Calculations with HSE06@PBE in GPAW 26.7.0 were used to find the shear strain between [11-20] and [1-100] at which the band gap of ZnS (P6_3mc) came to 3.362 eV, to within 0.009 eV. All crystals were taken in structures that had already been relaxed with PBEsol. Runs were available for 0, +1.5, +3 and +4.5 %, and only for these.

A first run was made at 0 %. It gave 3.457 eV. The first run used a setting at one end of the range and gave a value that was too high. The search therefore moved to the only side left and tried +3 %, which gave 3.379 eV.

A further step in the same direction, to +4.5 %, gave 3.335 eV. Neither +3 % nor +4.5 % gave a result within the tolerance, although the target of 3.362 eV lay between their results and no available setting lay between them. The closest result was 3.379 eV, for +3 %. A straight line between the two results reached the target at about +3.6 %.